**Finding the strain along [111] under uniaxial stress at which Ni3Ge (Cu3Au type) reaches a set volume per atom**

This search looks for the strain along [111] under uniaxial stress at which the volume per atom of Ni3Ge (Cu3Au type) equals 11.039 Å³ within 0.007 Å³. Each run is a PBEsol calculation in VASP 6.6.1. Runs are possible at 0, +0.8, +1.6 and +2.4 %, and at no settings outside this list.

Starting at 0 %, I get 10.958 Å³. So far the result has been too low. Stretching a crystal usually gives it more volume, which is why I chose +1.6 % for the next run. The result was 11.044 Å³. The value is within the tolerance, which completes the search in two runs. By interpolation between runs, the setting for exactly 11.039 Å³ is about +1.507 %.